Search over 12 films with (11-20) faces for an ionisation energy of 5.714 eV within 0.070 eV. Method: HSE06@PBE in GPAW, one candidate per run. Each structure was first relaxed with PBE.

Each candidate's band gap, taken from earlier calculations, is listed below.

```
candidate	crystal structure	film	band gap (eV)
SiGe(11-20)	R3m	13.9 Å, H-capped	1.39
Mg2SeS(11-20)	P3m1	10.4 Å	3.93
Ge2SnTe2Se(11-20)	P3m1	6.3 Å	1.00
ZnCd2Te3(11-20)	P3m1	9.1 Å	2.12
BeTe(11-20)	wurtzite	14.0 Å	2.83
Al2AsP(11-20)	P3m1	4.0 Å	2.86
ZnHgS2(11-20)	R3m	4.0 Å	2.82
MgZnSeS(11-20)	P3m1	4.1 Å	4.04
GaAlAs2(11-20)	R3m	6.1 Å	0.93
ZnBeSe2(11-20)	P3m1	5.8 Å	3.40
ZnTe(11-20)	wurtzite	4.3 Å	3.48
K3BrCl2(11-20)	P-6m2	8.9 Å	5.30
```

Earlier results for films with (11-20) faces show that those with a larger band gap mostly have a higher ionisation energy. This guides the choice.

For GaAlAs2(11-20), tried first, the ionisation energy comes out at 5.560 eV.

Below the target, so a larger band gap is needed: SiGe(11-20), at 1.39 eV, gives 4.818 eV.

Against the rule of thumb, SiGe(11-20) lands further from the target. Band gap alone does not decide, and the search goes on. Since the result is below target, Al2AsP(11-20) is chosen for its larger band gap of 2.86 eV. It gives 6.278 eV.

A linear estimate places the target near a band gap of 2.29 eV. Of the remaining candidates, ZnCd2Te3(11-20) (2.12 eV) is closest and yields 5.759 eV.

This is the crystal sought. The search took four runs.